Among 8 crystals of space group P-42_1m, one is sought whose effective electron mass lies within 0.070 mₑ of 0.564 mₑ. The effective electron mass is obtained candidate by candidate from PBEsol calculations in Quantum ESPRESSO. For each candidate, the band gap has already been calculated. The values are as follows.

\begin{tabular}{lr}
\hline
candidate & band gap (eV) \\
\hline
La2Si3N4O3 & 2.838 \\
NbAlO4 & 2.710 \\
AlAsO4 & 1.772 \\
HfGeO4 & 2.504 \\
HfAg4Se2S2 & 0.905 \\
BaS3 & 1.332 \\
BaSe3 & 0.932 \\
MgTaNbO6 & 2.448 \\
\hline
\end{tabular}

Among crystals of space group P-42_1m, a larger band gap has mostly gone with a larger effective electron mass in earlier results, and the choice is guided by this.

For NbAlO4, the first candidate, the effective electron mass comes out at 2.383 mₑ.

The value lies above the target, so HfAg4Se2S2, whose band gap of 0.905 eV is smaller, is calculated next, giving 0.259 mₑ.

The straight line through the two most recent results meets the target at a band gap of about 1.164 eV. Nearest of the rest is BaS3, at 1.332 eV, with a result of 0.551 mₑ.

This crystal meets the target within the tolerance and is the one sought, found after three runs.